This page records a search for the thickness of a film with (001) faces that gives Zr2Cu (I4/mmm) a density of states near the Fermi level of 1.11 states/eV per atom, within 0.04 states/eV per atom. All runs were made with LDA in CP2K. Prior to these calculations, the structures were relaxed with r2SCAN. Runs can be performed at the following settings only: 5.5, 11, 16.6 and 22.1 Å.

A first run at 5.5 Å gives 1.97 states/eV per atom. Too high a value was returned by the first run, made at an extreme setting. This left settings on a single side, of which 16.6 Å was taken next. It gave 1.30 states/eV per atom. Since the last step was in the right direction but too small, 22.1 Å is calculated next, yielding 1.11 states/eV per atom. The target of 1.11 states/eV per atom is reached within the tolerance. No further settings were tried.